This part of the data set records a search for the pressure that brings the lattice parameter c of HfWO5 (Pmma) to 6.201 Å, to within 0.005 Å, using calculations with WC in SIESTA 5.4.2. Runs can be carried out at 0, 2.5, 5 and 10 GPa and at no other settings.

A first calculation at 0 GPa returns 6.225 Å. The value so far was too high, and since pressure usually shortens the lattice parameters, the search moved to 5 GPa, which gave 6.171 Å. From a straight line through the previous two points, the target should lie at about 2.2 GPa. The run at 2.5 GPa, the closest setting available, returns 6.198 Å. As this lies within the tolerance of the target, the search ended at this point.